The question is which share of Rb replaced by Cs brings the density of Rb5Ca2As3 (I4/mmm) to 3.36 g/cm³, within 0.04 g/cm³. Each run uses AM05 in SIESTA. Available settings for runs: 0, 20, 60, 80 and 100 %, and none in between.

The search starts at 20 % and gets 3.53 g/cm³. That is too high, and one run does not show which way to go. A second run at 60 % gives 3.83 g/cm³. The value moved away from the target, so the search turns to 0 %: 3.36 g/cm³. The result lies within tolerance, and the search is complete after three runs.